To find out at which pressure the density of Al2HgTe4 (I-4) equals 6.29 g/cm³ to within 0.02 g/cm³, a series of LDA calculations was run in SIESTA 5.4.2. Only the settings 0, 1, 2 and 4 GPa were available for the runs.

The first run, at 1 GPa, gives 6.15 g/cm³.

Physics gives a clear hint here: pressure raises the density. With the value too low, the next setting to try was 2 GPa, and it produced 6.28 g/cm³. Since this result lies within the tolerance, the search was complete after two runs.